Matching a prescribed minimum direct gap within a set of crystals that contain germanium

Aim: a crystal among 12 crystals that contain germanium with a minimum direct gap of 2.07 eV, within 0.10 eV. Method: PBEsol in VASP 6.6.1, one candidate at a time. All structures used here had first been relaxed with LDA. I use the known mean atomic mass of each candidate, given in this table:

| candidate | structure | mean atomic mass (u) |
|---|---|---|
| Si2GeN4 | P2_1/m | 26.40 |
| GeO2 | rutile | 34.88 |
| SiGe | Cm | 50.36 |
| Si3Ge | P3m1 | 39.22 |
| SiGe3 | R3m | 61.49 |
| Ge3SnO8 | C2/m | 38.72 |
| Si3GeO8 | C2 | 23.74 |
| Mg2GeSnO6 | R3 | 33.59 |
| SiGe2SnO8 | C2/m | 35.00 |
| Si2Ge3Sn | Imm2 | 65.46 |
| SiGeO4 | Pmn2_1 | 27.45 |
| Zn2GeSnO6 | R3 | 41.81 |

Among crystals that contain germanium, a higher mean atomic mass has mostly gone with a smaller minimum direct gap in earlier results. I let this guide my choice.

Run 1: Mg2GeSnO6, with a minimum direct gap of 3.63 eV. Too high. The next candidate has a higher mean atomic mass: SiGe (50.36 u). The result is 0.32 eV. A straight line through the last two results puts the target at a mean atomic mass of about 41.49 u. Among the remaining candidates, Zn2GeSnO6 comes nearest (41.81 u). It gives 2.15 eV. With this crystal the target is met, and I end the search after three runs.